### Screening of crystals of four elements for a target value of effective hole mass

The aim is to identify which of 16 crystals of four elements has an effective hole mass of 1.230 mₑ, within 0.050 mₑ. The effective hole mass is calculated for one candidate at a time with MVS in VASP. The geometries were taken from an earlier relaxation with r2SCAN. The following values of band gap were taken from earlier calculations on the candidates.

```
candidate           band gap (eV)
AlGaAg2S4 (I-42m)           2.068
CaAlNO (Pmc2_1)             2.610
Mg2ZnC3N6 (C2/m)            3.788
Ga2CuAsS2 (I-4m2)           0.920
Al2Cu2TeS3 (C2)             1.874
AlCdNO (Pmc2_1)             1.427
GaAg2BiS4 (I-42m)           1.055
Al2BAsP2 (P3m1)             1.147
ZnInAsSe (R3m)              1.523
ZnBiAsSe (R3m)              0.619
ScZnAsSe (R3m)              2.302
Al2Ga2SbAs3 (Amm2)          1.308
AlHgAsSe (R3m)              1.687
Be2InCuS4 (I-42m)           2.570
ScGaCu2S4 (I-42m)           1.468
Si2GeSn3N8 (Cm)             2.009
```

In earlier results for crystals of four elements, the band gap and the effective hole mass mostly rise together: a larger band gap goes with a larger effective hole mass. This trend is used in selecting the next candidate.

The search begins with Si2GeSn3N8, giving 0.720 mₑ. To bring the value up, the next pick had a larger band gap. It was CaAlNO, whose band gap was 2.610 eV, and the result was 1.246 mₑ. This is within the tolerance of the target, so this crystal is the one sought, and the search was ended after two runs.